For Ta (bcc), we need the biaxial strain in the (001) plane at which its mean nearest-neighbour distance comes to 2.879 Å within 0.002 Å. We find it with PBE runs in CP2K. The available settings are -2, -1, 0, +1 and +2 %, and runs are limited to these.

Starting at −2 %, the calculation yields 2.856 Å. It is known that stretching a crystal usually moves its atoms apart. As the current value is too low, the search moves to 0 % and obtains 2.870 Å. The linear estimate from the last two runs is about +1.3 %. At +1 %, the nearest setting available, the result is 2.878 Å. That is close enough to the target of 2.879 Å, and the search stops here.